The aim of this numerical experiment is to find, among 12 crystals that contain germanium, one whose density is 14.724 g/cm³ within 0.200 g/cm³. The density is calculated with LAK in VASP, one candidate at a time. To guide the search, we use the mean atomic mass, which is known for each candidate and is shown below.

| candidate | structure | mean atomic mass (u) |
|---|---|---|
| HfNiGe | half-Heusler | 103 |
| TaSiGe | F222 | 94 |
| HfSiGeSnO8 | Imm2 | 44 |
| Si2GeSnO8 | Cmm2 | 31 |
| K2GeSnO4 | C2 | 42 |
| Ti2SiGe | Pmmm | 49 |
| SiGe3O8 | C2/m | 31 |
| SiGe2Pb | I-42d | 95 |
| Pt2Ge | I4/mmm | 154 |
| GeSnO4 | Pnc2 | 43 |
| Co8Si3Ge5 | R3 | 57 |
| CaNi2Ge2 | I4/mmm | 61 |

In earlier results for crystals that contain germanium, those with a higher mean atomic mass have mostly shown a higher density too, and the selection of candidates relies on this. The first candidate is SiGe3O8, for which the density comes out as 5.731 g/cm³. To raise the value toward the target, a crystal with a higher mean atomic mass is chosen next: Pt2Ge, at 154 u, which gives 14.854 g/cm³. The crystal therefore matches the target within the tolerance and is the one the search was looking for.